We want to find, among 13 films with (11-20) faces that contain oxygen, a crystal with an ionisation energy of 5.63 eV, allowing 0.10 eV either way. The ionisation energy is calculated for one candidate after another with PBE in the unnamed plane-wave code.

From earlier calculations, we already know the mean nearest-neighbour distance of each candidate. They are listed here.

```json
[
  {"candidate": "NaFeO2(11-20)", "crystal structure": "R-3m", "film": "9.2 Å", "mean nearest-neighbour distance (Å)": 2.000},
  {"candidate": "MgAlInO4(11-20)", "crystal structure": "R3m", "film": "6.6 Å", "mean nearest-neighbour distance (Å)": 1.920},
  {"candidate": "MgCd2O3(11-20)", "crystal structure": "P3m1", "film": "3.5 Å", "mean nearest-neighbour distance (Å)": 1.975},
  {"candidate": "Zn3CdO4(11-20)", "crystal structure": "P3m1", "film": "8.4 Å", "mean nearest-neighbour distance (Å)": 1.972},
  {"candidate": "MgSnO3(11-20)", "crystal structure": "R-3", "film": "5.3 Å", "mean nearest-neighbour distance (Å)": 2.015},
  {"candidate": "InCuO2(11-20)", "crystal structure": "R-3m", "film": "8.4 Å", "mean nearest-neighbour distance (Å)": 1.917},
  {"candidate": "Al2O3(11-20)", "crystal structure": "R-3c", "film": "9.6 Å", "mean nearest-neighbour distance (Å)": 1.838},
  {"candidate": "LaErO3(11-20)", "crystal structure": "P3m1", "film": "3.8 Å", "mean nearest-neighbour distance (Å)": 2.171},
  {"candidate": "RbLuSO(11-20)", "crystal structure": "R3m", "film": "7.4 Å", "mean nearest-neighbour distance (Å)": 2.388},
  {"candidate": "MgZn2O3(11-20)", "crystal structure": "P3m1", "film": "6.5 Å", "mean nearest-neighbour distance (Å)": 1.920},
  {"candidate": "AlInO3(11-20)", "crystal structure": "R3m", "film": "8.2 Å", "mean nearest-neighbour distance (Å)": 1.905},
  {"candidate": "KSbO3(11-20)", "crystal structure": "R-3", "film": "8.2 Å", "mean nearest-neighbour distance (Å)": 2.108},
  {"candidate": "Ga2O3(11-20)", "crystal structure": "R-3", "film": "5.1 Å", "mean nearest-neighbour distance (Å)": 1.855}
]
```

Among films with (11-20) faces that contain oxygen, earlier results show that the ionisation energy is mostly lower when the mean nearest-neighbour distance is larger. This guides our choice of candidate. To begin, we take RbLuSO(11-20), which gives 4.23 eV. To bring the value up toward the target, we try LaErO3(11-20), with a smaller mean nearest-neighbour distance of 2.171 Å. The result is 4.04 eV. This is a reminder that a rule of thumb can fail: LaErO3(11-20) took us further from the target. The mean nearest-neighbour distance is not the only factor, so we keep searching. Since the value falls short, we look for a smaller mean nearest-neighbour distance. Zn3CdO4(11-20) has 1.972 Å, and its result is 5.84 eV. A linear estimate from the last two results suggests a mean nearest-neighbour distance of about 1.995 Å. Among the crystals still left, NaFeO2(11-20) is nearest, at 2.000 Å. Its result is 3.52 eV. The result is below the target. Following the rule of thumb, we move to a smaller mean nearest-neighbour distance and choose MgCd2O3(11-20) (1.975 Å), which gives 5.60 eV. This crystal matches the target closely enough, and the search is complete.